The target is an estimated Vickers hardness of 3.6 GPa, within 0.1 GPa, among 14 crystals that contain arsenic. Each candidate's estimated Vickers hardness is calculated in turn with SevenNet-l3i5 in SevenNet.

For each candidate, the formation energy is known from previous calculations:

```
candidate      structure  formation energy (eV/atom)
Al3SbAs2              Cm                       −0.36
Al3GaIn2As3N3         Cm                       −0.26
In4SbAsP2           Pmm2                       −0.20
Ga7Sb2As5            R3m                       −0.27
Ga4In2SbAs4P          Pm                       −0.27
B5As4P               R3m                       −0.11
Ga4SbAsP2           Pmm2                       −0.30
Al4As3P             Pmm2                       −0.54
GaIn3As2N2           R3m                        0.07
Al2In2As3P          Amm2                       −0.38
Ga2SbAs             P3m1                       −0.20
Al3GaInAs5            Cm                       −0.41
Al3SbAs2          C222_1                       −0.36
Ga2InAs2P           P3m1                       −0.29
```

The choice of candidates rests on earlier results for crystals that contain arsenic: those with a higher formation energy mostly have a lower estimated Vickers hardness.

The first candidate is Ga4In2SbAs4P, with an estimated Vickers hardness of 4.1 GPa.

That is too high, so the next candidate has a higher formation energy: In4SbAsP2, at −0.20 eV/atom. It gives 3.5 GPa.

This is the crystal in question. The search is finished after two runs.